**Selecting from crystals of space group Pm-3m that contain oxygen by lattice parameter a**

Which of 13 crystals of space group Pm-3m that contain oxygen has a lattice parameter a of 4.90 Å, within 0.03 Å? We calculate the lattice parameter a with HSE06 in the unnamed plane-wave code, one candidate at a time.

The following table lists the mean atomic mass of each candidate, which is known beforehand.

| candidate | mean atomic mass (u) |
|---|---|
| La3YO | 104 |
| Lu3MgO | 113 |
| Y3MgO | 61 |
| Ca3GeO | 42 |
| Sc3CuO | 43 |
| Sc3ZnO | 43 |
| La3MgO | 91 |
| Y3ScO | 66 |
| La3GaO | 100 |
| Ca3GaO | 41 |
| Sr3CaO4 | 46 |
| Ba3GaO | 100 |
| Sr3CdO4 | 55 |

The choice of candidates draws on earlier results for crystals of space group Pm-3m that contain oxygen: within this group, a larger lattice parameter a mostly accompanies a higher mean atomic mass.

The search starts with La3MgO. Its lattice parameter a is 5.13 Å.

We are above the target and move to Y3ScO, whose mean atomic mass of 66 u is lower. This gives 4.88 Å.

This crystal matches the target 4.90 Å and ends the search after two runs.